Screening crystals that contain sulfur by longitudinal speed of sound

There are 12 crystals that contain sulfur to choose from. We want one whose longitudinal speed of sound is 4.02 km/s, to within 0.10 km/s. The longitudinal speed of sound is calculated for each candidate in turn, with the unnamed plane-wave code at the PBEsol level. For each candidate, the volume per atom is known from earlier calculations. The table lists these values.

```
candidate	volume per atom (Å³)
Cd2SeS (Cm)	26.355
Na3Y3Se2S4 (P-1)	23.034
Cd4SO3 (Pm-3m)	14.639
BeCu2SiSeS3 (Cm)	16.975
Zn5Hg2Te6S (R3m)	28.412
ThNaCuS3 (Cmcm)	21.920
Ca2Mg4TeS5 (C2/m)	20.379
Lu3Sb2S (P-3m1)	24.058
BaTiS4 (C2/c)	26.733
Li2Ga2SeS3 (C2)	20.480
Y3Sb2S (P-3m1)	25.719
FeCu3Se2S2 (Cmm2)	19.067
```

In earlier results for crystals that contain sulfur, candidates whose volume per atom is larger mostly have a longitudinal speed of sound that is lower. We rely on this when choosing.

1. The first candidate is Ca2Mg4TeS5. Its longitudinal speed of sound comes out as 6.18 km/s.
2. Above target. The next choice is Zn5Hg2Te6S, with a larger volume per atom of 28.412 Å³. Its result is 3.43 km/s.
3. A straight line through the last two points hits the target near a volume per atom of 26.689 Å³. The best remaining match is BaTiS4, at 26.733 Å³. Its result is 4.01 km/s.

This is the crystal the search was after. It took three runs to find it.